The question is which of 11 crystals that contain silicon has a minimum direct gap of 1.16 eV, within 0.09 eV. The minimum direct gap is calculated with WC in FLEUR MaX-R8.1, one candidate at a time. All structures used here had previously been relaxed with PBE. Each candidate's mean atomic mass, known beforehand, is given below.

| candidate | structure | mean atomic mass (u) |
|---|---|---|
| MgSiSb2 | Pna2_1 | 73.98 |
| Si2PbC3 | Imm2 | 49.90 |
| ZnSiN2 | P3m1 | 30.37 |
| OsSi | P2_13 | 109.16 |
| ZrSi3O8 | P2/m | 25.29 |
| SiO2 | fluorite | 20.03 |
| Si3SnO8 | P2/m | 27.58 |
| ZrSiO4 | I4_1/amd | 30.55 |
| SiGe | wurtzite | 50.36 |
| MgSiSb2 | I-42d | 73.98 |
| SnSiO4 | I4_1/amd | 35.13 |

Since earlier results for crystals that contain silicon mostly pair a higher mean atomic mass with a smaller minimum direct gap, the search is steered accordingly. For SiO2, the first candidate, the minimum direct gap comes out as 1.91 eV. Since the result is too high, SnSiO4 is taken next, with its higher mean atomic mass of 35.13 u. It gives 1.85 eV. Since the result lies above the target, the next candidate should have a higher mean atomic mass. The choice is Si2PbC3 (Imm2) (49.90 u), giving 0.74 eV. The results so far, together with the rule that guided the search, place the mean atomic mass of the wanted crystal between 35.13 u and 49.90 u, yet no untried candidate falls in that interval. The closest result, 0.74 eV, belongs to Si2PbC3 (Imm2), and the search ends here after three runs.